Target: a density of 3.60 g/cm³ ± 0.01 g/cm³ for TiO2 (C2/m). Runs with PBE in Quantum ESPRESSO vary the biaxial strain in the (001) plane until the target is met. Runs are possible only at -1.6, -0.8, 0, +0.8 and +1.6 %.

We start at 0 % and get 3.63 g/cm³. The current result is too high. It is known that stretching a crystal usually lowers its density. This points to +0.8 %, which gives 3.60 g/cm³. The result is close enough to the target of 3.60 g/cm³. The search stops here.